For AlBPN (P-6m2), we want to find the share of P replaced by Sb at which the mean nearest-neighbour distance comes to 1.8586 Å, within 0.0090 Å. We answer this with calculations using PBE+D3(BJ) in Quantum ESPRESSO. We cannot choose any setting we like here. The only ones we can run are 0, 33.3, 66.7 and 100 %.

Our first calculation is at 66.7 %, and the result is 1.8903 Å. We are too high so far. A single run does not show which way to go, so a second run at 0 % is needed. It gives 1.8235 Å.

The last two runs define a straight line, and that line reaches the target near 35 %. The closest setting on offer is 33.3 %. It gives 1.8527 Å. We have reached 1.8586 Å within the tolerance, and the search ends here.